**Selecting a crystal from crystals of space group R-3m by its volume per atom**

This section asks which of 10 crystals of space group R-3m reaches a volume per atom of 16.0 Å³, to within 0.7 Å³. Candidates are calculated one by one with r2SCAN in VASP. For all candidates, the mean atomic mass is known in advance. It is listed in the following table.

```
candidate  mean atomic mass (u)
Si5PbN8                   32.83
CoPdO2                    49.34
Sb2Se3                    96.09
K2Pb3P                   121.79
KBiO2                     70.02
Al4NiRu                   44.62
Ga4Cl7                    47.91
MgSn3C4N8                 33.78
Ti5Al2C3                  32.93
Ba2HfNbO6                 64.21
```

Within crystals of space group R-3m, earlier results show a trend. Those whose mean atomic mass is higher mostly have a volume per atom that is larger. This trend guides which candidate is taken next.

The search starts with MgSn3C4N8, which gives 14.7 Å³. Since the result is too low, Al4NiRu is chosen next for its higher mean atomic mass of 44.62 u. It yields 15.8 Å³. The target was 16.0 Å³, and this result lies within the tolerance. This crystal is therefore the one that was sought.